The question addressed here is which of 10 crystals of space group P3m1 has a mean nearest-neighbour distance of 2.59 Å, within 0.03 Å. The mean nearest-neighbour distance is calculated for one candidate at a time with r2SCAN in VASP 6.6.1. The mean atomic mass of each candidate is already known and is listed in the following table.

| candidate | mean atomic mass (u) |
|---|---|
| GaIn2SbP2 | 80.51 |
| KNaPb7 | 168.05 |
| Mg4Hg2SeS5 | 61.47 |
| Ga5SbAs2N4 | 56.35 |
| Cd6TeSeS4 | 84.11 |
| ZrTi3Re8 | 143.71 |
| Al6Sb3As2P | 59.00 |
| CoCuSnBi | 112.54 |
| MgHg2Se2S | 102.58 |
| AlGa2N3 | 34.74 |

Among crystals of space group P3m1, previous calculations indicate that a higher mean atomic mass generally accompanies a larger mean nearest-neighbour distance. The search is directed accordingly.

The initial candidate, ZrTi3Re8, gives a value of 2.69 Å. The value lies above the target. The next candidate is therefore CoCuSnBi, with a lower mean atomic mass of 112.54 u, and its calculation yields 2.57 Å. This crystal is therefore the one sought, and the search concludes.